# Looking through crystals that contain tin for a given minimum direct gap

The goal is a minimum direct gap of 0.61 eV, within 0.10 eV, found among 14 crystals that contain tin. The minimum direct gap of each candidate is calculated in turn with r2SCAN+rVV10 in VASP 6.6.1. The structures come from an earlier relaxation with r2SCAN.

For guidance, here is the known mean atomic mass of each candidate.

```
candidate            mean atomic mass (u)
ZrHf2SnS8 (I-42m)                   68.62
Sr2TiSnO6 (Fm-3m)                   43.78
Sr2TiSnO6 (I4/m)                    43.78
Ca2ZrSnO6 (Fm-3m)                   38.61
SnSiO4 (P2_12_12)                   35.13
Ti3SnPb2O9 (P4/mmm)                 54.71
Ge5SnN8 (R-3m)                      42.42
Sr2TiSnO6 (P4/mmm)                  43.78
TiSnPb2O6 (R3m)                     67.70
WSnO5 (I4mm)                        54.65
SiGeSn2 (P2_1/m)                    84.53
BeSnAs2 (I-42d)                     69.39
SnPb4S5 (R-3m)                     110.78
Hf3SnO8 (Immm)                      65.18
```

For crystals that contain tin, the mean atomic mass and the minimum direct gap have mostly moved in opposite directions in earlier results. So we pick candidates with that in mind.

First up is Sr2TiSnO6 (I4/m), with a minimum direct gap of 3.58 eV.

The last result sits above the target. Next comes SiGeSn2, with its higher mean atomic mass of 84.53 u, and it gives 0.20 eV.

That is too low, so next is a crystal with a lower mean atomic mass. This is BeSnAs2, at 69.39 u, and it gives 1.19 eV.

After three runs, nothing fits. Judging from the results and the search rule, the mean atomic mass we need should lie between 69.39 u and 84.53 u, and no candidate left to try has a value there. Nearest was SiGeSn2, with 0.20 eV.